Finding the biaxial strain in the (001) plane that gives NaGa2AgTe4 (I-4) a wanted volume per atom

At which biaxial strain in the (001) plane does the volume per atom of NaGa2AgTe4 (I-4) reach 32.321 Å³, within 0.020 Å³? This is answered with r2SCAN calculations in the unnamed code. The available settings are -2.25, -1.5, -0.75 and 0 %. Runs at other values are not possible.

A first calculation at 0 % gives 32.419 Å³. So far the result is too high. From physics we know that stretching a crystal usually gives it more volume. Following that, the next run is at -1.5 %, which gives 32.201 Å³. Drawing a straight line through the last two points puts the target near -0.67 %. We run at -0.75 %, the closest setting, and get 32.317 Å³. This meets the target: at -0.75 % the value is 32.317 Å³. The search took three runs.